Here we look for the pressure at which the volume per atom of Ge4Te2SeS (C2/m) equals 21.848 Å³, within 0.050 Å³, based on LDA calculations in CP2K. Runs are available only at the following settings: 0, 1, 2 and 3 GPa.

Starting at 0 GPa, the calculation gives 22.501 Å³.

At this point the value is too high. We know that pressure lowers the volume per atom. Following that, the next choice is 2 GPa, and the result is 21.851 Å³.

This result is close enough to the target of 21.848 Å³, and the search stops after two runs.